Finding a crystal with a given work function among films with (110) faces that contain silicon

The search runs over 11 films with (110) faces that contain silicon. The target work function is 4.841 eV, within 0.040 eV. One candidate at a time gets a PBEsol calculation in GPAW 26.7.0.

From earlier calculations, we already know the mean nearest-neighbour distance of each candidate. Here they are.

```
candidate       crystal structure                     film  mean nearest-neighbour distance (Å)
Nb2W3Si10(110)                  –  11 Å, Nb at the surface                                2.580
Ta2W3Si10(110)                  –  11 Å, Ta at the surface                                2.580
WSi2(110)                  I4/mmm                    9.1 Å                                2.525
SiSn3(110)                  I-42d                    8.4 Å                                2.715
TiSiGe(110)                  F222                    4.2 Å                                2.501
Si2Sn(110)                 I4/mmm                    7.1 Å                                2.620
HfCo2Si(110)               P4/mmm                    3.9 Å                                2.447
ZnRu2Si(110)               P4/mmm                    8.2 Å                                2.492
ZrTiSi4(110)                 F222                    6.4 Å                                2.499
CoSi(110)               CsCl type                    9.7 Å                                2.332
CrCo2Si(110)              Heusler                    7.9 Å                                2.334
```

Here is a rule of thumb for films with (110) faces that contain silicon. When the mean nearest-neighbour distance is larger, the work function is mostly smaller. Earlier results support this, and we use it to choose.

The first candidate is Ta2W3Si10(110). Its work function comes out at 3.866 eV. That is too low. So we want a crystal whose mean nearest-neighbour distance is smaller. We take CoSi(110), with a mean nearest-neighbour distance of 2.332 Å. It gives 4.913 eV. The last two results define a straight line. That line reaches the target near a mean nearest-neighbour distance of 2.349 Å. So we take CrCo2Si(110), at 2.334 Å, and get 4.855 eV. That is close enough to the target. This crystal is the one, and it took three runs to find.